At which biaxial strain in the (001) plane does the minimum direct gap of BaZr2PbO6 (Pmm2) come to 3.80 eV, within 0.01 eV? This question is addressed by PBEsol calculations performed with CP2K. No settings other than -3, -2, -1 and 0 % were included in the calculations.

The first calculation, at −1 %, gives 3.66 eV.

The value so far is below the target. To establish the direction of change, a second run is made at −3 %, returning 3.80 eV.

As this matches 3.80 eV within the tolerance, the procedure is complete after two runs.